### Selecting among crystals of space group I-42d by bulk modulus

Among 11 crystals of space group I-42d, one is sought whose bulk modulus is 71 GPa, within 3 GPa. Each candidate is calculated in turn, using PBE in VASP. The following table collects known values. It lists the mean nearest-neighbour distance of each candidate, as found in earlier calculations.

```
candidate  mean nearest-neighbour distance (Å)
SnSe2                                    2.577
BeGeAs2                                  2.317
MgHfAs2                                  2.610
In2AsP                                   2.610
Si2PbN4                                  1.813
ZnBeS2                                   2.182
CdZnS2                                   2.415
GeSe2                                    2.402
BeSiAs2                                  2.296
LiInTe2                                  2.793
LiBS2                                    2.063
```

The choice is guided by earlier results. For crystals of space group I-42d, those with a larger mean nearest-neighbour distance mostly show a lower bulk modulus. The search begins with BeSiAs2, which gives 77 GPa. This is too high. So the next candidate should have a larger mean nearest-neighbour distance. It is GeSe2, with a mean nearest-neighbour distance of 2.402 Å. It gives 15 GPa. A linear estimate from the last two results places the target near a mean nearest-neighbour distance of 2.306 Å. The closest remaining candidate is BeGeAs2 (2.317 Å). It gives 69 GPa. The result for BeGeAs2 is 69 GPa. This meets the target.